The aim is to find the thickness of a film with (11-20) faces at which CdHgS2 (R3m) has a minimum direct gap of 1.616 eV within 0.030 eV, using PBE calculations in the unnamed code. Runs are available only at 4.2, 6.3, 8.4 and 10.5 Å.

We begin at 8.4 Å and obtain 1.136 eV. Since the result lies below the target and the direction of change is not yet known, a second run follows at 10.5 Å: 0.966 eV. That moved away from the target. The search turns to the other side, at 6.3 Å, giving 1.285 eV. The last step went the right way but not far enough, so the next run is at 4.2 Å. It gives 1.600 eV. The result matches the target of 1.616 eV within the tolerance, so the search stops after four runs.

The following table gives every run in the sequence in which it was carried out.

\begin{tabular}{lr}
\hline
thickness (Å) & minimum direct gap (eV) \\
\hline
8.4 & 1.136 \\
10.5 & 0.966 \\
6.3 & 1.285 \\
4.2 & 1.600 \\
\hline
\end{tabular}